This workflow looks for the biaxial strain in the (100) plane that brings the in-plane stress of ZrHfO4 (P-4m2) to 3.3 GPa, with a tolerance of 0.7 GPa. The calculations use MACE-MPA-0 in MACE 0.3.16. Runs are available only at the following settings: -3, -1.5, +1.5 and +3 %.

The search starts at -1.5 %, where the result is -3.9 GPa. Because more stretching needs more tensile stress, and the value so far is too low, the workflow moves to +3 %. This run gives 5.5 GPa. A straight line through the last two runs reaches the target at about +1.9 %. The nearest available setting is +1.5 %, which gives 3.2 GPa. This value matches 3.3 GPa within the tolerance, which ends the search.